Our target is a minimum direct gap of 0.82 eV, within 0.08 eV, among 11 crystals that contain phosphorus. Candidates are calculated one at a time with SCAN in VASP.

Each candidate's formation energy is already available from earlier calculations, and we list these values here.

| candidate | formation energy (eV/atom) |
|---|---|
| Al4As3P (P-43m) | −0.63 |
| Si3P4 (P-43m) | −0.14 |
| Mg2PBr (P3m1) | −1.15 |
| AlPSe4 (I-4) | −0.46 |
| Ga4As3P (P-43m) | −0.39 |
| In4As3P (P-43m) | −0.32 |
| Al3SbAsP (P3m1) | −0.45 |
| AlPO4 (I-4) | −2.96 |
| AlGaInP3 (P3m1) | −0.48 |
| Mg2PI (P3m1) | −0.97 |
| GaIn3P4 (P-43m) | −0.34 |

For crystals that contain phosphorus, earlier results indicate that the minimum direct gap is mostly smaller where the formation energy is higher. We rely on this when choosing candidates.

We begin with AlPSe4, whose minimum direct gap comes out at 2.05 eV. This is too high, so we turn to a crystal with a higher formation energy: Si3P4, whose formation energy is −0.14 eV/atom. It gives 0.79 eV. The result falls within the tolerance, so this is the crystal the search was after.